Among 11 single layers, one is sought whose electron affinity equals 5.422 eV to within 0.070 eV. Calculations with PBEsol+SOC in VASP 6.6.1 are made for a single candidate at a time. Prior to these calculations, all structures had been relaxed using PBEsol.

The candidates and their band gap, as obtained in earlier calculations, are tabulated below.

| candidate | band gap (eV) |
|---|---|
| AgBr | 1.64 |
| HfSeS | 0.40 |
| AuBr | 0.33 |
| ZrSeS | 0.34 |
| SnSeS | 0.82 |
| CuBr | 1.56 |
| WTe2 | 0.90 |
| Al2SeS | 1.98 |
| HfSnS4 | 0.22 |
| LiBr | 5.22 |
| BaBi2Te4 | 0.52 |

The choice is guided by earlier results for single layers, in which a larger band gap usually accompanies a smaller electron affinity.

First to be calculated is LiBr, with an electron affinity of 2.006 eV.

The result lies below the target. The next choice, WTe2, has a smaller band gap of 0.90 eV and gives 3.584 eV.

This is too low, so a crystal with a smaller band gap comes next: HfSnS4, whose band gap is 0.22 eV. It gives 6.248 eV.

Linear estimate from the last two results: band gap about 0.43 eV. Closest remaining candidate: HfSeS, at 0.40 eV. Result: 5.215 eV.

With the value below the target, a candidate with a smaller band gap is needed, and AuBr (0.33 eV) gives 5.456 eV.

This crystal is therefore the one being looked for.